**Search for a given volume per atom in crystals of space group P-4m2 that contain bismuth**

One candidate at a time, MACE-MPA-0 runs in MACE look for a crystal among 11 crystals of space group P-4m2 that contain bismuth with a volume per atom of 32.386 Å³, within 0.800 Å³. Known mean atomic mass of the candidates:

```
candidate   mean atomic mass (u)
In2BiSb                   140.09
Zr2GaBiTe2                119.39
Ba3La2Bi3                 164.59
BiSbO4                     65.79
Al4Bi2SbAs                 90.32
Al2BiSb                    96.18
Zr2AlBiTe2                112.27
BaSrBi3Sb3                152.15
AlGaBi2                   128.67
Ba3Sr2Bi3                 151.77
Zr2InBiTe2                126.91
```

For crystals of space group P-4m2 that contain bismuth, earlier results suggest that the volume per atom is mostly larger where the mean atomic mass is higher, so the choice follows the mean atomic mass. First candidate: Zr2GaBiTe2, with a volume per atom of 23.952 Å³. To go up, the next choice is Ba3Sr2Bi3, whose mean atomic mass of 151.77 u is higher. It gives 43.551 Å³. The linear estimate from the last two results is a mean atomic mass of about 133.32 u. The closest remaining candidate is AlGaBi2, at 128.67 u: 32.866 Å³. With this result the search has found its crystal, after three runs.